The question here is what biaxial strain in the (111) plane brings the volume per atom of BaZrO3 (cubic perovskite) to 14.795 Å³, within 0.040 Å³. Runs with PBEsol in SIESTA are used to find it. The data set contains runs for -1, 0, +1 and +2 %, and for no other settings.

A first run is made at 0 %. It gives 14.689 Å³. The current value is too low, and stretching a crystal usually gives it more volume. The search therefore moves to +1 %, which gives 14.879 Å³. No setting meets the tolerance. The target of 14.795 Å³ lies between the results for 0 % and +1 %, which are neighbouring settings, but neither result is close enough. The closest is +1 %, with 14.879 Å³. A straight line between the two results reaches 14.795 Å³ at about +0.6 %.